**How to find the strain along [0001] under uniaxial stress that gives Ga3AsP2 (P3m1) a wanted mean nearest-neighbour distance**

Using PBEsol in GPAW 26.7.0, we calculate the mean nearest-neighbour distance of Ga3AsP2 (P3m1) at several settings of the strain along [0001] under uniaxial stress, looking for the one that gives 2.4013 Å within 0.0008 Å. Runs are available at 0, +0.75, +1.5 and +2.25 % and at no other settings.

We start at 0 % and get 2.3875 Å. It helps to recall that stretching a crystal usually moves its atoms apart. With the value too low, this points us toward +0.75 %, which gives 2.3944 Å. The straight line through our last two points crosses the target near +1.50 %. Running at +1.5 %, the closest setting, gives 2.4008 Å. That result is close enough to 2.4013 Å, and we can stop.